The question was which of 9 crystals that contain molybdenum had a volume per atom of 10.8 Å³, within 0.2 Å³. The volume per atom was calculated for one candidate at a time with LDA in VASP. Each candidate's mean atomic mass was available in advance and is shown in the table below.

```
candidate           mean atomic mass (u)
Li2TiMoO6 (R-3)                       25
TiMo3C4 (P3m1)                        48
Al2WMoN4 (P3m1)                       49
TiAl5CoMo (P4/mmm)                    42
Hf2Mo2C3N (R3m)                       75
Ti4MoN5 (P-6m2)                       36
RuMo7 (Im-3m)                         97
Mo2N (I4_1/amd)                       69
NbNiWMo (F-43m)                      108
```

The choice was guided by earlier results for crystals that contain molybdenum, in which a higher mean atomic mass mostly went with a larger volume per atom. The first candidate was NbNiWMo, whose volume per atom came out as 14.6 Å³. The value exceeded the target, and Al2WMoN4, whose mean atomic mass of 49 u was lower, was calculated next. It gave 10.9 Å³. The search therefore ended with this crystal, which came within the tolerance of the target.